Using PBE in GPAW, we look for the pressure that brings the lattice parameter a of Al3SbAsP (P3m1) to 4.1089 Å, within 0.0070 Å. Keep in mind, though, that runs are possible at 0, 2, 4, 6 and 8 GPa and nowhere in between.

We start at 6 GPa, which gives 4.0022 Å. What we have so far is too low. Physics helps here: pressure usually shortens the lattice parameters. Following that, the next setting is 4 GPa, and it gives 4.0348 Å. Drawing a straight line through the last two points puts the target near -0.5 GPa, so we go to 0 GPa, the closest available setting, and get 4.1125 Å. So we have hit the target of 4.1089 Å within the tolerance, and it took three runs in total.